Using SCAN in VASP 6.6.1, candidates among 17 crystals that contain silicon are calculated one by one until one has a density within 0.2 g/cm³ of 4.5 g/cm³.

For all candidates, the mean atomic mass is given below:

```
candidate          mean atomic mass (u)
Si3GeSn2 (Imm2)                      66
CaAl2Si2 (P-3m1)                     30
HfSiC2 (P6_3mc)                      58
Si3Sn2Pb3 (R3m)                     118
Mg4HfSiO8 (C2/m)                     31
Si5GeSn2 (Cmm2)                      56
Si3C (R3m)                           24
Ca6SiGeN2 (Fm-3m)                    37
LaIr2Si2 (I4/mmm)                   116
SiSn7 (P3m1)                        107
SiH2Se (P4/mmm)                      27
Si4GeC5 (P3m1)                       25
SiGeSn2Se4S4 (C2)                    65
La3Si2 (P4/mbm)                      95
Si3Ge2C3 (Fmm2)                      33
Si4GeC3 (Amm2)                       28
SiPbSb2 (R3m)                       120
```

Since earlier results for crystals that contain silicon mostly pair a higher mean atomic mass with a higher density, this trend directs the search.

The search begins with CaAl2Si2, which gives 2.4 g/cm³. Below the target: a higher mean atomic mass is needed, and Si3GeSn2, at 66 u, gives 4.4 g/cm³. Match found. The search is complete after two runs.